Identification of a crystal with a given maximum atomic spin moment among crystals that contain manganese

This section searches 11 crystals that contain manganese for a maximum atomic spin moment of 4.129 μB within 0.050 μB, calculating one candidate at a time with PBEsol in GPAW. The crystal structures had previously been relaxed with PBE. The following table lists the candidates together with their density of states near the Fermi level, taken from earlier calculations.

| candidate | DOS within 0.2 eV of the Fermi level (states/eV per atom) |
|---|---|
| MnFeBi2O6 (R3) | 0.4 |
| MnFe4Ni3Pt2 (P4mm) | 0.8 |
| MnAs (Pnma) | 1.1 |
| Mn3Fe5Pt2 (R-3m) | 1.5 |
| Rb2MnAuCl6 (P-3m1) | 0.5 |
| Mn3Al3Ir2 (P-6m2) | 0.6 |
| Cs2MnAuCl6 (P-3m1) | 0.6 |
| MnAuIr2 (Pmm2) | 1.0 |
| MnGaPtOs (F-43m) | 0.7 |
| MnCdTe2 (P-3m1) | 0.3 |
| Mn2CoPd (P4/mmm) | 0.5 |

Within crystals that contain manganese, those with a higher density of states near the Fermi level have in earlier results mostly shown a smaller maximum atomic spin moment. The next candidate is chosen with this in mind.

1. The search begins with Mn2CoPd. Its maximum atomic spin moment is 3.399 μB.
2. Since the value is too low, the search moves to a lower density of states near the Fermi level and takes MnCdTe2 (0.3 states/eV per atom), which yields 4.136 μB.

This crystal is therefore the one sought, and the search ends.